The aim is a band gap of 6.050 eV (tolerance 0.030 eV) for LiAlO2 (R-3m), to be reached by varying the biaxial strain in the (0001) plane. Calculations use PBEsol in Quantum ESPRESSO. Calculations are available only at -1, -0.5, 0, +0.5 and +1 %.

The search begins at +0.5 %, with a result of 6.199 eV. This is too high, and one run does not show which direction lowers it. A second run at 0 % gives 6.341 eV.

A linear estimate from the last two points places the target near +1.02 %. We run the closest setting, +1 %, and obtain 6.057 eV. No further adjustment is required, as this result meets the tolerance.

All runs described above are listed below in the order performed.

```
strain (%)  band gap (eV)
0.5                 6.199
0                   6.341
1                   6.057
```